For MgO (rock salt), the biaxial strain in the (111) plane is sought at which a volume per atom of 9.56 Å³ is obtained, with a tolerance of 0.03 Å³. All runs were carried out with PBEsol in VASP 6.6.1. The set of settings for which runs are possible is limited to -1.5, 0, +1.5 and +3 %.

The search is started at −1.5 %, which yields 9.10 Å³.

It is known that stretching a crystal usually gives it more volume. With the value so far too low, 0 % was therefore calculated next, giving 9.33 Å³.

Assuming a linear dependence between the last two points, the target would be reached at about +1.5 %. At +1.5 %, the nearest setting available, 9.56 Å³ is obtained.

This is within the tolerance of the target, 9.56 Å³, and the search was ended after three runs.